# Matching a wanted minimum direct gap within a set of crystals of space group Cm

We want to find, among 11 crystals of space group Cm, a crystal whose minimum direct gap is 1.20 eV, allowing 0.10 eV. The minimum direct gap is calculated for one candidate after another with LDA in CP2K 2026.2.

From earlier calculations we already know the volume per atom of every candidate. They are collected here.

\begin{tabular}{lr}
\hline
candidate & volume per atom (Å³) \\
\hline
Al3GaO6 & 9.4 \\
Ga2SiGeO7 & 10.5 \\
Al2GaBAs4 & 19.9 \\
Al2GaInSb4 & 29.5 \\
Cd5HgTe6 & 33.6 \\
Sn2SeS3 & 22.4 \\
Cd4Te3Se & 32.0 \\
Mo3Se2S4 & 17.9 \\
Mo2TeSe3 & 21.0 \\
AlGa3In2N6 & 12.3 \\
CdSnO3 & 12.2 \\
\hline
\end{tabular}

For crystals of space group Cm, earlier results suggest that where the volume per atom is larger, the minimum direct gap is mostly smaller. That points us toward the next candidate.

We start with Ga2SiGeO7, which gives 3.42 eV. That is too high, so we turn to a crystal with a larger volume per atom: Sn2SeS3, whose volume per atom is 22.4 Å³. It gives 0.97 eV. The straight line through the two most recent results meets the target at a volume per atom near 21.3 Å³. So Mo2TeSe3 is next, at 21.0 Å³, and it gives 1.12 eV. This is the crystal we were looking for, and the search ends here.